**Pressure as a control parameter for the volume per atom of TiB2 (P6/mmm)**

This protocol describes a search for the pressure at which the volume per atom of TiB2 (P6/mmm) equals 8.304 Å³ within 0.020 Å³. All runs use PBE in CP2K 2026.2. No settings other than 0, 4, 8, 12 and 16 GPa can be used for a run.

The starting point is 4 GPa, with a result of 8.416 Å³.

Known from physics: pressure lowers the volume per atom. With the current value too high, the search moves to 8 GPa and obtains 8.294 Å³. With this, the target of 8.304 Å³ is met within the tolerance, and the search stops.